This memo sets out a search for the share of S replaced by Se giving TaNbWS6 (Cm) a formation energy of -1.1116 eV/atom within 0.0200 eV/atom, using PBE+D3(BJ) calculations in the unnamed plane-wave code. The settings that can be calculated are 0, 33.3, 66.7, 83.3 and 100 %. Values in between cannot be run.

We began at 33.3 %, which gives -0.9873 eV/atom. The value is above the target. With only one point the direction is unknown, so we tried 0 %, which gives -1.1127 eV/atom. This meets the target of -1.1116 eV/atom within tolerance. The search is complete after two runs.